Candidates among crystals of space group P-3m1 with a prescribed elastic constant C11

Among 12 crystals of space group P-3m1, one with an elastic constant C11 of 279 GPa, within 10 GPa, was searched for by calculating candidates one by one with SevenNet-0 in SevenNet 0.13.0.

Earlier calculations provide the volume per atom for every candidate, as given below.

```
candidate,volume per atom (Å³)
ZnSn2Te3,29.634
ZnPtSe2,19.347
Ti2VCN2,9.633
Zn6SeSO4,12.290
YScAl2O6,11.329
CrWMo2N4,9.881
Zr2VCN2,11.438
ScAl2InO6,10.945
Sr2ZrTiS6,24.316
Hf2VCN2,11.113
V2CrWN4,9.144
GaInCu2O4,12.792
```

Among crystals of space group P-3m1, a larger volume per atom has mostly gone with a lower elastic constant C11 in earlier results. The search was guided by this relation.

We began with CrWMo2N4, whose elastic constant C11 comes out as 443 GPa.

Next, ZnPtSe2 was chosen for its larger volume per atom of 19.347 Å³, since the previous value was too high. It yields 111 GPa.

From the last two results, a straight line meets the target at a volume per atom of roughly 14.557 Å³. Among those left, GaInCu2O4 is nearest with 12.792 Å³, and its result is 166 GPa.

Next, ScAl2InO6 was chosen for its smaller volume per atom of 10.945 Å³, since the previous value was too low. It yields 279 GPa.

The search among crystals stopped here, with the sought crystal identified after four runs.